Task: find the pressure that gives TiAl3 (I4/mmm) a basal-plane thermal expansion coefficient at 300 K of 10.5 ×10⁻⁶/K, within 0.1 ×10⁻⁶/K. The answer comes from PBEsol calculations done in VASP. The search is limited to the settings 0, 1.5, 3 and 6 GPa, since runs are possible there and nowhere else.

The first setting is 6 GPa, and it gives 8.6 ×10⁻⁶/K.

The first run used a setting at one end of the range, and its result was too low. Only settings on one side of it remain. The next run uses 1.5 GPa and gives 10.0 ×10⁻⁶/K.

A straight line through the last two points crosses the target at about -0.1 GPa. Of the available settings, 0 GPa is nearest. It gives 10.6 ×10⁻⁶/K.

That meets the target within the tolerance, so the search finishes with three runs.